We ask at which share of Ge replaced by Si the mean nearest-neighbour distance of Ge3N4 (Fd-3m) reaches 1.8366 Å, within 0.0040 Å. We answer this with PBEsol calculations in CP2K. Calculations are available only at 0, 33.3, 66.7, 83.3 and 100 %.

The initial setting is 33.3 %. It yields 1.8689 Å. The first value is too high. To learn which way to move, we run at 0 %. This gives 1.9508 Å. The previous step increased the distance to the target. We therefore try 83.3 % on the other side. The result is 1.8278 Å. The values at 33.3 % and 83.3 % lie on either side of the target. A run at 66.7 % in between yields 1.8386 Å. It matches 1.8366 Å within the tolerance. The search ends after four runs.